# Search over share of Na replaced by Rb for a set volume per atom in NaO3 (I4/mcm)

The target is a volume per atom of 17.0 Å³ for NaO3 (I4/mcm), with a tolerance of 0.4 Å³. The setting varied is share of Na replaced by Rb. Each run is a PBE calculation in VASP. Runs are available only at 0, 25, 50, 75 and 100 %.

The first calculation is done at 75 %. It gives 18.6 Å³.

The result is too high. With only one point, the direction is unknown. A second run at 50 % gives 16.7 Å³. This is within the tolerance of the target. The search ends.